## Reaching a target density in HfI2F2 (Cmmm) by adjusting the pressure

The target is a density of 5.50 g/cm³ for HfI2F2 (Cmmm), with a tolerance of 0.01 g/cm³. Runs with PET-OMAD-S+D3(BJ) in UPET 0.3.1 are made at different values of the pressure until it is met. No settings other than 0, 0.5, 1 and 1.5 GPa can be run.

At 0.5 GPa, the first calculation gives 5.42 g/cm³. So far the value is too low. The relevant fact is that pressure raises the density. Accordingly, 1.5 GPa is tried next. Its result is 5.57 g/cm³. Drawing a straight line through the two latest points places the target near 1.03 GPa. The run is made at 1 GPa, the nearest available setting, and gives 5.50 g/cm³. The target of 5.50 g/cm³ is thus met within the tolerance. The search ends after three runs.